**Which pressure gives the wanted lattice parameter b for TaAsO4 (Cmmm)**

At which pressure does the lattice parameter b of TaAsO4 (Cmmm) equal 6.7679 Å, within 0.0040 Å? Calculations with LDA in SIESTA 5.4.2 settle it. Settings are fixed in advance. They are 0, 1.5, 3 and 4.5 GPa, and runs are possible at these only.

The opening run uses 0 GPa. It yields 6.8534 Å. The value so far is too high. It is known that pressure usually shortens the lattice parameters. The next setting is therefore 1.5 GPa. It gives 6.8234 Å.

A straight line through the last two runs reaches the target at about 4.3 GPa. The nearest available setting is 4.5 GPa. It gives 6.7688 Å. This lies within the tolerance. The search took three runs.

The table lists all runs described above. They appear in the order they were made.

| pressure (GPa) | b (Å) |
|---|---|
| 0 | 6.8534 |
| 1.5 | 6.8234 |
| 4.5 | 6.7688 |